**A screen of crystals of space group I4/mmm that contain selenium by mean nearest-neighbour distance**

We looked for a crystal among 15 crystals of space group I4/mmm that contain selenium whose mean nearest-neighbour distance is 2.6049 Å, with a tolerance of 0.0200 Å. Each candidate was calculated in turn with PBE in VASP. Here is the mean atomic mass of each candidate, which is known before the search starts.

<table>
<tr><th>candidate</th><th>mean atomic mass (u)</th></tr>
<tr><td>Bi2SeO2</td><td>105.79</td></tr>
<tr><td>Mg4Te2SeS</td><td>57.93</td></tr>
<tr><td>NaAgSe</td><td>69.94</td></tr>
<tr><td>Al2SeO2</td><td>32.99</td></tr>
<tr><td>Zr2HfSe6</td><td>92.75</td></tr>
<tr><td>Ge4SnSe5</td><td>80.41</td></tr>
<tr><td>Cd2SnSe3</td><td>96.74</td></tr>
<tr><td>Eu2ZnSe3</td><td>101.04</td></tr>
<tr><td>BaLi2Se2</td><td>61.83</td></tr>
<tr><td>Sn4PbSe5</td><td>107.69</td></tr>
<tr><td>Cd3SeS2</td><td>80.05</td></tr>
<tr><td>Zr3Hf2Se10</td><td>94.69</td></tr>
<tr><td>Y2SeO2</td><td>57.76</td></tr>
<tr><td>BaAu2Se2</td><td>137.84</td></tr>
<tr><td>AgTeSe2</td><td>98.35</td></tr>
</table>

To pick candidates, we used a trend from earlier results for crystals of space group I4/mmm that contain selenium. There, a higher mean atomic mass mostly comes with a larger mean nearest-neighbour distance. First we calculated Zr3Hf2Se10: 2.8448 Å. The value is above the target, so we picked NaAgSe, which has a lower mean atomic mass (69.94 u). Its result is 2.6169 Å. This matches 2.6049 Å within the tolerance, so the search is over.